# Tuning the lattice parameter a of Al2InAs3 (P3m1) through the share of As replaced by P

The share of As replaced by P is varied until the lattice parameter a of Al2InAs3 (P3m1) lies within 0.01 Å of 4.06 Å. The lattice parameter a is obtained with PET-OMat-S in UPET. Only the settings 0, 33.3, 50, 83.3 and 100 % are available for calculation.

A first calculation at 83.3 % gives 4.02 Å.

Too low a value results. A second run at 50 % is made to find the direction and gives 4.06 Å.

This result matches the target of 4.06 Å within the tolerance. The search ends here, after two runs.